Dependence of the in-plane stress of Sb2TeSe2 (R3m) on biaxial strain in the (0001) plane

Using PBE+D3(BJ) in VASP, we search for the biaxial strain in the (0001) plane at which Sb2TeSe2 (R3m) has an in-plane stress of 1.479 GPa, to within 0.200 GPa. Calculations are available only at -2, -1, +1 and +2 %.

Starting at +1 %, we obtain 0.823 GPa. It is known that more stretching needs more tensile stress. As the result was too low, the search moved to +2 % and obtained 1.588 GPa. With this, the search for 1.479 GPa is complete after two runs.